This workflow searches 15 crystals of two elements for a bulk modulus of 201.5 GPa, accepting results within 7.0 GPa. Each candidate is calculated in turn with Stillinger-Weber in LAMMPS.

For reference, the table below lists the volume per atom of every candidate, taken from earlier calculations.

```
candidate    structure  volume per atom (Å³)
ZnS           wurtzite                 19.75
CdS           wurtzite                 24.83
GaN           wurtzite                 11.48
GaN        zinc blende                 11.48
HgTe          wurtzite                 33.70
CdS             P6_3mc                 24.83
CdTe            P3_121                 32.06
ZnS        zinc blende                 19.75
CdS        zinc blende                 24.83
ZnTe          wurtzite                 28.39
ZnSe          wurtzite                 22.77
ZnSe       zinc blende                 22.77
CdTe            P6_422                 32.06
ZnS             P6_3mc                 19.74
ZnS                R3m                 19.75
```

Among crystals of two elements, a larger volume per atom has mostly gone with a lower bulk modulus in earlier results. The search uses this to decide which candidate to try. The first candidate is CdS (P6_3mc), with a calculated bulk modulus of 61.1 GPa. The result lies below the target. We therefore move to a smaller volume per atom and try GaN (wurtzite) (11.48 Å³), which gives 205.8 GPa. This crystal meets the target of 201.5 GPa, which concludes the search after two runs.